Among 12 films that contain boron, we searched for one with a work function of 4.75 eV, within 0.05 eV, calculating one candidate at a time with Quantum ESPRESSO 7.5 at the PBE level. The following table collects the mean nearest-neighbour distances of the candidates, which are known from earlier calculations.

\begin{tabular}{lrrr}
\hline
candidate & crystal structure & film & mean nearest-neighbour distance (Å) \\
\hline
TiNbB2(100) & Pmn2\_1 & 6.2 Å & 2.028 \\
ScGaBC2(110) & – & 9 Å, Ga at the surface & 1.754 \\
YB12(001) & Fm-3m & 7.5 Å & 1.754 \\
B3AsN2(100) & C2/m & 5.4 Å & 1.598 \\
GaBP2(0001) & – & 13 Å, B at the surface & 2.263 \\
NiB(001) & Cmcm & 6.0 Å & 1.929 \\
In2B(001) & Pnnm & 3.8 Å & 2.212 \\
B3PN2(010) & Cm & 5.3 Å & 1.464 \\
VB2(11-20) & P6/mmm & 7.5 Å & 1.896 \\
FeCoB(010) & Ima2 & 10.1 Å & 2.045 \\
VB(001) & Cmcm & 7.4 Å & 1.967 \\
V3B2(100) & P4/mbm & 8.6 Å & 2.035 \\
\hline
\end{tabular}

For films that contain boron, earlier results indicate that the work function is mostly smaller where the mean nearest-neighbour distance is larger. We use this to guide the choice.

1. We began with VB2(11-20), whose work function comes out as 5.20 eV.
2. The value lies above the target, and the next candidate, FeCoB(010), has a larger mean nearest-neighbour distance of 2.045 Å. It yields 3.83 eV.
3. A linear estimate from the last two results places the target near a mean nearest-neighbour distance of 1.945 Å. The closest remaining candidate is NiB(001), with 1.929 Å. It gives 5.14 eV.
4. On a linear estimate from the two most recent results, the target corresponds to a mean nearest-neighbour distance near 1.964 Å. The closest remaining candidate is VB(001), at 1.967 Å. Its result is 3.97 eV.

The search therefore concludes without finding a suitable crystal. According to the guiding rule and the values obtained so far, the mean nearest-neighbour distance of the wanted crystal should lie between 1.929 Å and 1.967 Å, but every untried candidate lies outside this window. The nearest value, 5.14 eV, was found for NiB(001).